Which pressure gives Co8Si3Ge5 (R3) the lattice parameter c we want?

For Co8Si3Ge5 (R3), the aim is a lattice parameter c of 15.7855 Å, within 0.0100 Å. The question is what pressure gets there, and PBE calculations in VASP answer it. Runs are possible at 0, 3, 6 and 9 GPa, and at no other settings.

To begin with, a calculation at 0 GPa yields 15.8644 Å. The result so far is too high, and physics points the way: pressure usually shortens the lattice parameters. Moving accordingly to 6 GPa gives 15.7004 Å.

A straight line through the last two runs reaches the target at about 2.9 GPa. The nearest available setting is 3 GPa, which gives 15.7788 Å. Close enough: the search is complete.